The question is which of these 13 zirconium-doped crystals has a change in volume per atom of 0.667 %, within 0.100 %. The change in volume per atom is calculated with PET-OMat-S in UPET, one candidate at a time.

Earlier calculations already provide the distance to the site's neighbours of all candidates:

```
candidate  crystal structure                      defect  mean distance to neighbours (Å)
HfTaCN                    Cm  Zr-doped, cell of 24 atoms                           2.2992
CrH2                fluorite  Zr-doped, cell of 24 atoms                           2.0399
Al3GaO6                   R3  Zr-doped, cell of 40 atoms                           2.1051
La3ScGe3               P-6m2  Zr-doped, cell of 28 atoms                           2.7200
Ti3GeC2             P6_3/mmc  Zr-doped, cell of 48 atoms                           2.2734
ScTiH4                  R-3m  Zr-doped, cell of 24 atoms                           2.0510
HfGeO4                I4_1/a  Zr-doped, cell of 24 atoms                           2.2196
W2MoSi6                 Fmmm  Zr-doped, cell of 27 atoms                           2.6885
Ti2InN              P6_3/mmc  Zr-doped, cell of 32 atoms                           2.2249
TaNbCN                   R3m  Zr-doped, cell of 28 atoms                           2.2816
NbSiC2                  P3m1  Zr-doped, cell of 36 atoms                           2.1943
HfRh3             Cu3Au type  Zr-doped, cell of 32 atoms                           2.7917
TaNb3P4                   C2  Zr-doped, cell of 32 atoms                           2.6002
```

Among zirconium-doped crystals, a larger distance to the site's neighbours has mostly gone with a smaller change in volume per atom in earlier results, so the next candidate is chosen accordingly.

The search begins with Zr-doped HfTaCN, which gives 0.290 %.

Too low. The next candidate is Zr-doped Ti2InN, whose distance to the site's neighbours is smaller at 2.2249 Å, and it gives 1.463 %.

The straight line through the two most recent results crosses the target at a distance to the site's neighbours of about 2.2753 Å. Zr-doped Ti3GeC2, at 2.2734 Å, is the closest candidate left and gives 1.158 %.

A linear estimate from the last two points places the target near a distance to the site's neighbours of 2.3515 Å. The nearest candidate left is Zr-doped TaNbCN (2.2816 Å), which gives 0.670 %.

This is close enough to 0.667 %, and the search ends here after four runs.